The task is to find, among 13 crystals that contain magnesium, one with a transverse speed of sound of 1.96 km/s ± 0.09 km/s. Candidates are calculated one by one with PBEsol in the unnamed plane-wave code.

Earlier calculations provide the volume per atom of every candidate. The table shows them.

```
candidate          structure  volume per atom (Å³)
NaMgBO3                 C2/c                 9.985
Mg2ZrO4                I-42d                13.550
MgZrN2                  P3m1                12.556
Ca2Mg4TeS5              C2/m                20.379
Mg2SiGeO6               C2/m                 8.677
LiMg               CsCl type                19.908
MgZnSe2                  R3m                24.204
BaMgAgGe2              I-4m2                22.867
MgSiO3                   R-3                 8.837
MgZnO2                   R3m                11.831
RbMgF3      cubic perovskite                13.400
MgZn2O3                 P3m1                11.815
Mg2Cd2TeS3                Cm                25.802
```

Earlier results on crystals that contain magnesium give a trend. Where the volume per atom is larger, the transverse speed of sound is mostly lower. The choice of candidate follows it.

1. The search starts with MgZrN2, whose transverse speed of sound is 3.72 km/s.
2. The result lies above the target. Next is BaMgAgGe2, with a larger volume per atom of 22.867 Å³. It gives 2.55 km/s.
3. This is above the target. A candidate with a larger volume per atom is needed, and Mg2Cd2TeS3 (25.802 Å³) is chosen. It gives 2.01 km/s.

This crystal is the one sought. No further candidates need checking.